## Choosing the biaxial strain in the (0001) plane that gives ScInPN (P3m1) a wanted band gap

The task is to find the biaxial strain in the (0001) plane that gives ScInPN (P3m1) a band gap of 0.86 eV. The result may differ from the target by 0.01 eV. Each run uses PBE in CP2K. Runs can be carried out at 0, +0.75, +1.5 and +2.25 % and at no other settings.

The first setting tried is +2.25 %. The calculation gives 1.01 eV. With the starting setting at the edge of what is available and its result above the target, the search can only proceed in one direction. It moves to +1.5 %, where the calculation returns 0.93 eV. A straight line through the two latest runs suggests about +0.84 %. The run is made at +0.75 %, the closest available setting. It gives 0.86 eV. That meets the target of 0.86 eV. No further runs are needed.